## Finding the pressure at which LiSb3O8 (P2_1/c) has the desired band gap

For LiSb3O8 (P2_1/c), the pressure is sought at which the band gap equals 1.44 eV to within 0.02 eV. The calculations use PBEsol in Quantum ESPRESSO 7.5. The runs are restricted to the settings 0, 3, 6 and 9 GPa. Intermediate values cannot be computed.

The first run, at 0 GPa, gives 1.17 eV.

The first value, obtained at the extreme setting, falls short of the target. Only one side is left open, and the next run, with 6 GPa, gives 1.43 eV. This value meets the tolerance, and no further runs are needed.